My question here is which of 10 crystals of four elements reaches a bulk modulus of 177.8 GPa, with a tolerance of 4.0 GPa. I answered it by calculating candidates one after another with PBEsol in VASP. The table below gives the mean nearest-neighbour distance for each candidate, as obtained in earlier calculations.

```
candidate,structure,mean nearest-neighbour distance (Å)
LaGa2Ag3O6,C2/m,2.060
Ca3Ag3AsP2,P-62m,2.740
AlSnS2F,P4/mmm,2.293
Mg2GaIn3O8,R-3m,2.044
Al4CN2O,I-42m,1.911
SrLi2GeS4,I-42m,2.381
Ba2NiWO6,Fm-3m,2.127
Sc2TaNbO8,Immm,1.992
ZnCdSnO4,Pmma,2.033
Al3Ga3AsP5,P3m1,2.370
```

My choice is guided by earlier results for crystals of four elements, in which those with a larger mean nearest-neighbour distance mostly show a lower bulk modulus. The search starts with SrLi2GeS4. Its bulk modulus is 44.9 GPa. Since the value falls short of the target, the next candidate should have a smaller mean nearest-neighbour distance. I chose Al4CN2O (1.911 Å) and obtained 180.1 GPa. The search is over: this is the crystal that meets the target of 177.8 GPa.